## Screening crystals of space group R3m for a specified minimum direct gap

Which of 12 crystals of space group R3m has a minimum direct gap of 1.113 eV, within 0.100 eV? The minimum direct gap is calculated with LDA in GPAW, one candidate at a time. Structures were relaxed beforehand with PBEsol.

The following table gives the known mean atomic mass of each candidate.

| candidate | mean atomic mass (u) |
|---|---|
| CaZnSeS | 54.12 |
| ZrTiPb2O6 | 64.95 |
| Ca2TeSe | 71.68 |
| Tl3AsS3 | 112.03 |
| CsClO3 | 43.27 |
| CsSe3Cl | 81.05 |
| Tl3AsSe3 | 132.14 |
| Tl3BiSe3 | 151.29 |
| MgCdSeS | 61.94 |
| RbLiBrCl | 51.94 |
| Tl3SbSe3 | 138.83 |
| RbLiIBr | 74.80 |

For crystals of space group R3m, earlier results link a higher mean atomic mass to a smaller minimum direct gap in most cases. The choice follows this rule.

For ZrTiPb2O6, the first candidate, the minimum direct gap is 2.627 eV. This is too high, so the next candidate has a higher mean atomic mass: Tl3AsS3, with 112.03 u. It gives 0.654 eV. The value falls short of the target, so the next candidate has a lower mean atomic mass. CsSe3Cl, at 81.05 u, gives 1.049 eV. This is within the tolerance, and the search stops at this crystal after three runs.